The goal is to find the biaxial strain in the (001) plane that brings the band gap of KF (rock salt) to 6.02 eV, with a tolerance of 0.01 eV. Each run is a PBE calculation in FLEUR. The structures used here come from an earlier relaxation with r2SCAN. In this exercise, calculations are limited to 0, +0.8, +1.6 and +2.4 %.

The first run, at 0 %, gives 6.26 eV. With +0.8 %, the next run gives 6.18 eV. This is the only direction left, because the first run used the last setting at one end of the range and its value was too high.

The linear estimate from the last two runs is about +2.40 %. Of the available settings, +2.4 % is nearest. It gives 6.02 eV. That is close enough to the target of 6.02 eV, and we stop after three runs.